Determination of the biaxial strain in its plane yielding a specified maximum zone-centre phonon frequency without LO shift for Sb2Te2S (single layer)

Calculations with PBEsol in VASP were used to find the biaxial strain in its plane at which Sb2Te2S (single layer) attains a maximum zone-centre phonon frequency without LO shift of 219.11 cm⁻¹, within 0.80 cm⁻¹. No settings other than 0, +0.75, +1.5 and +2.25 % can be used in the calculations.

The calculation at 0 %, the first of the series, gave 229.47 cm⁻¹. With the first run placed at the end of the range and its value found to be too high, the settings on one side were excluded. The calculation at +0.75 % followed and gave 224.49 cm⁻¹.

A straight line through the last two runs reaches the target at about +1.56 %. The nearest available setting, +1.5 %, gave 218.65 cm⁻¹. As this falls within the tolerance, no further settings were examined.